Which of these 16 crystals that contain silicon has a minimum direct gap of 1.155 eV, within 0.200 eV? The minimum direct gap is calculated with rSCAN in GPAW 26.7.0, one candidate at a time. Each crystal structure had first been relaxed with PBE, and these calculations build on that. For every candidate, the mean atomic mass is known in advance. Here it is:

| candidate | structure | mean atomic mass (u) |
|---|---|---|
| Si14GePb | P-42m | 42.1 |
| CdSiGe2S5 | Cm | 49.6 |
| Hf2SiGeO8 | I-4 | 48.8 |
| Si7Ge | P-43m | 33.7 |
| Zn2SiGeN4 | P2_1 | 35.9 |
| SiGe2PbO8 | C2 | 42.4 |
| SnSiO4 | Cmmm | 35.1 |
| SiGe7 | P3m1 | 67.1 |
| Si2GeO6 | C2 | 25.0 |
| Si3GeO8 | C2 | 23.7 |
| SiC | zinc blende | 20.0 |
| Si6GeSn | P-42m | 45.0 |
| HfSiO4 | P2_1/c | 45.1 |
| SiGe | Pmma | 50.4 |
| SiO2 | rutile | 20.0 |
| Si4Ge | C2/m | 37.0 |

Among crystals that contain silicon, a higher mean atomic mass has mostly gone with a smaller minimum direct gap in earlier results. That is a useful guide for picking the next candidate.

A first calculation for HfSiO4 yields a minimum direct gap of 3.557 eV. That is above the target. Next comes SiGe7, with a higher mean atomic mass of 67.1 u, and it gives 0.161 eV. That is below the target. Next comes SiGe, with a lower mean atomic mass of 50.4 u, and it gives 0.814 eV. The value falls short, so the search turns to Hf2SiGeO8, whose mean atomic mass is lower at 48.8 u. Its result is 5.155 eV. To bring the value down, a crystal with a higher mean atomic mass is needed. CdSiGe2S5, with a mean atomic mass of 49.6 u, gives 1.090 eV. The result falls within the tolerance, so this crystal is the answer and no more candidates need checking.